Screening crystals of three elements for a specified density

Which of 10 crystals of three elements has a density of 5.02 g/cm³, within 0.09 g/cm³? To find out, the density was calculated for one candidate after another with PBE+D3(BJ) in CP2K 2026.2.

The table below gives the mean atomic mass of every candidate, which was known beforehand.

```
candidate     structure  mean atomic mass (u)
SiGe4Sn3           P3m1                 84.34
GaAlAs2             R3m                 61.64
GaInS2              R3m                 62.17
Cd3Te2Se           P3m1                111.90
In2TlP3            P3m1                 87.82
BaCaO2             R-3m                 52.35
LiZnAs     half-Heusler                 49.08
NaHF2              R-3m                 15.50
GaCuBr4            P2/m                 75.48
Ag2HgSn           F-43m                133.76
```

Among crystals of three elements, previous results show that the density is mostly higher where the mean atomic mass is higher, so the choice was guided by the mean atomic mass.

1. The first candidate is Ag2HgSn, and its density comes out as 10.69 g/cm³.
2. As this is too high, a crystal with a lower mean atomic mass was needed, and LiZnAs, at 49.08 u, gives 4.83 g/cm³.
3. The last two results give a linear estimate of about 51.83 u for the mean atomic mass. Among those left, BaCaO2 comes nearest at 52.35 u, and its result is 3.40 g/cm³.
4. BaCaO2 gives a result further from the target, which goes against the rule of thumb and shows that the mean atomic mass is not all that counts. The search continues below. Since the result is too low, I moved to SiGe4Sn3, whose mean atomic mass is higher at 84.34 u, and this gives 5.14 g/cm³.
5. The value is above the target, so the next candidate has a lower mean atomic mass. This is GaCuBr4 (75.48 u), which gives 5.03 g/cm³.

This meets the target: GaCuBr4 gives 5.03 g/cm³, after five runs altogether.